The strain along [0001] under uniaxial stress is sought at which the density of CoAgO2 (R-3m) reaches 7.57 g/cm³, within 0.01 g/cm³. This is answered by calculations with r2SCAN in the unnamed plane-wave code. The runs are limited to -0.75, 0, +0.75 and +1.5 %.

First, 0 % is tried. It gives 7.59 g/cm³.

+1.5 % is chosen next. The reason is that the current value is too high and stretching a crystal usually lowers its density. The run at +1.5 % gives 7.53 g/cm³.

The last two runs are joined by a straight line. It meets the target at about +0.50 %. At +0.75 %, the nearest setting, 7.56 g/cm³ is found.

With this, the tolerance is met after three runs. No further runs are made.